One at a time, 14 crystals of the Cu3Au type are calculated with PW91 in SIESTA until one has a longitudinal speed of sound of 6.991 km/s, within 0.100 km/s.

The mean nearest-neighbour distance of every candidate is already known from earlier calculations. The values are these.

| candidate | mean nearest-neighbour distance (Å) |
|---|---|
| ZnPt3 | 2.78 |
| TaCo3 | 2.57 |
| Zn3Au | 2.78 |
| NiCu3 | 2.53 |
| YIn3 | 3.29 |
| Ni3Si | 2.48 |
| Cu3Au | 2.67 |
| Cu3Pd | 2.62 |
| LuIn3 | 3.26 |
| TaIr3 | 2.77 |
| Pt3Pb | 2.93 |
| TaRu3 | 2.76 |
| Cu3Pt | 2.64 |
| AgPt3 | 2.83 |

Among crystals of the Cu3Au type, a larger mean nearest-neighbour distance has mostly gone with a lower longitudinal speed of sound in earlier results. The search uses this as a guide, within crystals of the Cu3Au type. Starting with Pt3Pb, the result is 3.535 km/s. That is too low, so next comes a crystal with a smaller mean nearest-neighbour distance: Ni3Si, at 2.48 Å. It gives 7.007 km/s. This is the crystal that was looked for, so the search ends here.